The following question is considered: at which thickness of a hydrogen-capped film with (110) faces is an electron affinity of 2.113 eV obtained for SnC (zinc blende), within 0.030 eV? It is answered by calculations with PBE in Quantum ESPRESSO 7.5. The settings open to calculation are restricted to 3.6, 5.4, 7.2 and 9 Å.

The search is begun at 9 Å, where 2.779 eV is obtained. A value that is too high was obtained in the first run, which used the end point of the range of settings. The remaining settings all lie on one side of it, and 7.2 Å is taken next. It gives 2.507 eV. The change was in the right sense but insufficient. A run further on, at 3.6 Å, follows and yields 2.106 eV. Since this falls within the tolerance, the search is complete, three runs having been made.